# Screening crystals that contain tungsten by formation energy

We look for a crystal with a formation energy of −1.02 eV/atom, give or take 0.02 eV/atom, among 10 crystals that contain tungsten. Each candidate is calculated in turn with RPA@r2SCAN in VASP. Structural relaxation was done beforehand with r2SCAN+D3(BJ).

Below are the candidates together with their known mean atomic mass.

| candidate | structure | mean atomic mass (u) |
|---|---|---|
| TiWSe2S2 | P3m1 | 76 |
| TaWS4 | R3m | 82 |
| WMoS4 | Cm | 68 |
| WMoSe2S2 | P3m1 | 84 |
| WS2 | R3m | 83 |
| WSe2 | P6_3/mmc | 114 |
| VWS4 | Cm | 61 |
| ReWSe2S2 | P3m1 | 99 |
| WSe2 | R3m | 114 |
| Ta2WSe4S2 | P3m1 | 103 |

To choose among the candidates, we relied on a trend seen in earlier results for crystals that contain tungsten: a higher mean atomic mass mostly comes with a higher formation energy.

For TiWSe2S2, the first candidate, the calculated formation energy is −0.99 eV/atom. To bring the value down, we take WMoS4, which has a lower mean atomic mass (68 u). This gives −1.01 eV/atom. Since this crystal meets the target, we stop here.